# Mean nearest-neighbour distance of Sr2CdPt2 (Immm) as a function of shear strain between [100] and [010]

We look for the shear strain between [100] and [010] at which Sr2CdPt2 (Immm) has a mean nearest-neighbour distance of 2.884 Å. A deviation of up to 0.001 Å is accepted. Each run is a PET-OMAD-S calculation with UPET. Only the settings 0, +2.25, +4.5 and +6.75 % are available for runs.

Starting point: 0 %. This gives 2.889 Å. Run one sat at the edge of the available settings. The value it gave was too high. So the search can only move one way from here. Next up is +2.25 %, which gives 2.885 Å. That is within the tolerance of the target. The search ends here.